Finding the share of Fe replaced by Ni at which Fe3Ge (P6_3/mmc) reaches a set lattice parameter a

Using MACE-MPA-0 in MACE 0.3.16, I search for the share of Fe replaced by Ni that gives Fe3Ge (P6_3/mmc) a lattice parameter a of 5.151 Å, with a tolerance of 0.001 Å. The workflow only runs at a fixed set of settings, so I can choose among 0, 5.56, 8.33 and 16.67 % and no other values.

The first run, at 8.33 %, gives 5.142 Å. That is too low, and one run does not tell me which way to go, so I make a second run at 16.67 %. It gives 5.139 Å.

That moved away from the target. I turn around and try 5.56 %, which gives 5.145 Å. The direction was right, but the step fell short, so the next run is at 0 %. It yields 5.151 Å. The value is within the tolerance, which completes the search in four runs.